## A chosen minimum direct gap sought among crystals of four elements

The question was which of 10 crystals of four elements has a minimum direct gap of 1.537 eV, within 0.100 eV. The minimum direct gap was calculated with LDA in GPAW 26.7.0, for one candidate at a time. All structures used here had first been relaxed with PBE. Known values of the mean atomic mass for all candidates are listed below.

```
candidate,structure,mean atomic mass (u)
SrSn2PbO6,I-42m,62.82
BaZrAg2Te4,Cmm2,119.34
ZrTlCuS3,Cmcm,75.89
Pb6Te3Se2S,C2,151.33
Sr2MgWO6,I4/m,47.94
BaAlGaTe4,I222,106.35
Ba2TaBiO6,R-3,76.06
Cs2LaLuS4,C2/m,88.49
ZrHfGe2O8,I-4,45.25
GeSnTeSe,R3m,99.48
```

The candidates were chosen with the help of earlier results for crystals of four elements, in which a higher mean atomic mass mostly goes together with a smaller minimum direct gap.

The first calculation was done for ZrTlCuS3 and gave a minimum direct gap of 0.592 eV. To bring the result up, Sr2MgWO6 was taken next, as its mean atomic mass of 47.94 u is lower. It gave 2.885 eV. The last two results, joined by a straight line, reach the target at a mean atomic mass of about 64.37 u. The candidate nearest to this, SrSn2PbO6 (62.82 u), gave 1.471 eV. The target of 1.537 eV is met within the tolerance, so this crystal is the one that was sought.